We ask at which pressure the mean nearest-neighbour distance of Se (C2/m) reaches 2.6733 Å, within 0.0004 Å, and answer this with calculations using PBE in Quantum ESPRESSO 7.5. We restrict the runs to 0, 0.5, 1 and 2 GPa, and no intermediate settings are computed.

We begin at 0 GPa and obtain 2.6775 Å.
The search now has a value that is too high. Because pressure usually brings the atoms closer together, it turns to 0.5 GPa, and this run produces 2.6755 Å.
The two most recent runs define a straight line that meets the target at about 1.05 GPa. The run at 1 GPa, the nearest available setting, gives 2.6735 Å.
The value now falls within the tolerance, which ends the search after three runs.